Control of uniaxial stress in ZnCoTe2 (P-3m1) by strain along [11-20] under uniaxial stress

For ZnCoTe2 (P-3m1), we seek the strain along [11-20] under uniaxial stress that yields a uniaxial stress of -0.557 GPa to within 0.100 GPa, by means of AM05 calculations in VASP 6.6.1. No settings other than -1.5, -0.75, +0.75 and +1.5 % were included in the calculations.

Starting at +0.75 %, we obtain 0.551 GPa. The present value is too high. Because more stretching needs more tensile stress, the appropriate next setting is -1.5 %, and this yields -1.105 GPa. The last two runs, joined by a straight line, indicate a setting of about -0.76 %. The nearest available choice is -0.75 %, returning -0.554 GPa. As this matches -0.557 GPa within the tolerance, the procedure is complete after three runs.